## Density of In2SeS (P-6m2) as a function of biaxial strain in the (0001) plane

Target: density of In2SeS (P-6m2) at 5.08 g/cm³ ± 0.01 g/cm³. Variable: biaxial strain in the (0001) plane. Method r2SCAN+D3(BJ), program GPAW. Runs are available only at -1, 0, +1 and +2 %.

At -1 %: 5.15 g/cm³. +1 % was chosen next because stretching a crystal usually lowers its density and the value so far is too high. It gives 5.02 g/cm³.

From a linear fit to the last two runs, target near +0.1 %. Closest setting 0 % gives 5.08 g/cm³. That meets the tolerance. No further runs needed.